At which pressure does the volume per atom of SrRuO3 (Cmcm) come to 11.21 Å³, within 0.06 Å³? Calculations with PET-OMAD-S in UPET answer this. Only the settings 0, 5, 10 and 20 GPa are available for this search.

A first run at 0 GPa returns 11.84 Å³. The value so far is too high. Since pressure lowers the volume per atom, the search moves to 5 GPa, which gives 11.49 Å³. The last two runs, joined by a straight line, point to about 9.0 GPa. The search takes 10 GPa, the nearest available, and obtains 11.19 Å³. This meets the target of 11.21 Å³ within the tolerance, so no further run follows.

The following table gives all runs in the order in which they were made.

```
pressure (GPa),volume per atom (Å³)
0,11.84
5,11.49
10,11.19
```